## Selection of a crystal by formation energy from crystals of space group I4mm

To identify which of 13 crystals of space group I4mm reaches a formation energy of -0.59 eV/atom, within 0.10 eV/atom, the candidates are calculated in turn with MACE-MPA-0 in MACE. For each candidate, the mean nearest-neighbour distance from earlier calculations is shown in the table.

```
candidate   mean nearest-neighbour distance (Å)
PdPt3Si4                                 2.4242
ScBiSO2                                  2.3465
Al2NiPtRu                                2.5071
HfFeCu6Sb4                               2.6681
ZrNbVN3                                  2.1056
MnFePt                                   2.6370
RbScTiO4                                 2.1242
MnFePd                                   2.6156
CaLaGaO4                                 2.0918
TiTaNbN3                                 2.1155
RbLaTiO4                                 2.2020
CaGdCuO4                                 2.0527
RbYTiO4                                  2.1672
```

Earlier results for crystals of space group I4mm indicate that a larger mean nearest-neighbour distance mostly comes with a higher formation energy, and the candidates are chosen with this in mind. As the first candidate, MnFePd is calculated, and its formation energy comes out as 0.01 eV/atom. Since the target has been exceeded, Al2NiPtRu is chosen for its smaller mean nearest-neighbour distance of 2.5071 Å, and it gives -0.37 eV/atom. The last two results, joined by a straight line, suggest a mean nearest-neighbour distance of about 2.4443 Å. Among those left, PdPt3Si4 (2.4242 Å) is closest, and it gives -0.59 eV/atom. The crystal sought is thus found after three runs.